# Which share of P replaced by Sb gives AlGaAsP (R3m) the lattice parameter b we want?

Using LDA in SIESTA, I look for the share of P replaced by Sb at which the lattice parameter b of AlGaAsP (R3m) equals 4.072 Å, within 0.010 Å. I can only run the calculations at 0, 33.3, 66.7 and 100 %, so the answer must be picked from these settings.

I start at 100 % and get 4.156 Å. Too high on the first run, at a setting that cannot be pushed further: so the remaining candidates all lie on one side. The next run uses 33.3 % and gives 3.998 Å. Drawing a straight line through the last two results, I expect the target near 65 %. I run the closest available setting, 66.7 %, and get 4.077 Å. This meets the target of 4.072 Å within the tolerance, and the search stops.